Using r2SCAN in the unnamed plane-wave code, I calculate the density of one candidate at a time, looking among 10 crystals that contain silver for a value of 5.714 g/cm³ within 0.200 g/cm³.

The mean atomic mass is already known for each candidate, as listed below.

```
candidate             mean atomic mass (u)
Ag5I2N (R-3m)                       100.89
Zn2Ag (I4/mcm)                       79.54
Ag2Sn (antifluorite)                111.48
GaInAg2S4 (I-4)                      66.07
Li5AgTe3 (P-62m)                     58.37
Al5Ag (P4/mmm)                       40.46
NiCu2Ag (P4mm)                       73.41
Ag2Au (R-3m)                        137.57
Ga2Ag2TeSe3 (C2)                     89.96
Al3Ag (I4/mmm)                       47.20
```

Earlier results for crystals that contain silver show that those with a higher mean atomic mass mostly have a higher density. I use this to guide the choice.

The search begins with Ag2Sn, with a density of 8.193 g/cm³. The result is above the target. Next is Ga2Ag2TeSe3, whose mean atomic mass is lower at 89.96 u. It gives 5.690 g/cm³. It matches the target of 5.714 g/cm³, and I stop after two runs.